The aim here is to find at which biaxial strain in the (001) plane the density of Al4CoRh2Ru (P4mm) comes to 7.877 g/cm³, within 0.020 g/cm³. I answer this with r2SCAN calculations in VASP. Calculations can be carried out only at the following settings: -2.25, -1.5, -0.75 and 0 %.

I started the search at 0 %, which gave 7.691 g/cm³. It is known that stretching a crystal usually lowers its density. As my value so far was too low, I moved to -1.5 %, where the calculation gave 7.840 g/cm³. The result approached the target but did not reach it. Going on to -2.25 % gave 7.915 g/cm³. Neither -2.25 % nor -1.5 % brought the result within the tolerance, although these adjacent settings bracket the target of 7.877 g/cm³. The best of the two is -1.5 %, at 7.840 g/cm³. By linear interpolation, the target would be met at approximately -1.87 %.